### Choosing the biaxial strain in the (001) plane that gives AgPb4ClO4 (P4/n) its target density

Find the biaxial strain in the (001) plane that brings the density of AgPb4ClO4 (P4/n) to 8.195 g/cm³ within 0.010 g/cm³. Calculations use rev-vdW-DF2 in VASP. Restrict the search to -2.25, -1.5, -0.75 and 0 %, since these are the only settings at which runs can be carried out.

Run 1 at 0 %: 8.019 g/cm³. The current result is too low. Given that stretching a crystal usually lowers its density, −1.5 % is the sensible next choice, and it yields 8.199 g/cm³. The result agrees with the target of 8.195 g/cm³ within the tolerance, so no further runs are needed.